The maximum zone-centre phonon frequency without LO shift is to be 222 cm⁻¹, within 20 cm⁻¹, for one of 11 crystals that contain magnesium. Candidates are calculated singly with PET-MAD-S 1.6, using UPET. For reference, earlier calculations provide the mean nearest-neighbour distance of every candidate:

| candidate | mean nearest-neighbour distance (Å) |
|---|---|
| MgReN2 (P6_3/mmc) | 2.12 |
| MgCdSe2 (R3m) | 2.60 |
| Mg3Hg2S5 (I-4m2) | 2.49 |
| Mg3Sb2 (P-3m1) | 2.88 |
| MgZn5Te5S (P3m1) | 2.58 |
| MgAl2As2 (R-3m) | 2.57 |
| MgCdS2 (R3m) | 2.47 |
| MgInS2I (P2/m) | 2.59 |
| Mg2AsN3 (Cmc2_1) | 1.87 |
| MgGe2SnSb4 (Cm) | 2.84 |
| MgCd7Se2S6 (P3m1) | 2.54 |

For crystals that contain magnesium, earlier results show the maximum zone-centre phonon frequency without LO shift is mostly lower where the mean nearest-neighbour distance is larger. That points the way.

The first candidate is Mg3Hg2S5. Its maximum zone-centre phonon frequency without LO shift comes out at 382 cm⁻¹.

Since the value exceeds the target, we choose a larger mean nearest-neighbour distance: MgGe2SnSb4 (2.84 Å), which gives 223 cm⁻¹.

That is close enough to the target, so this crystal is the answer.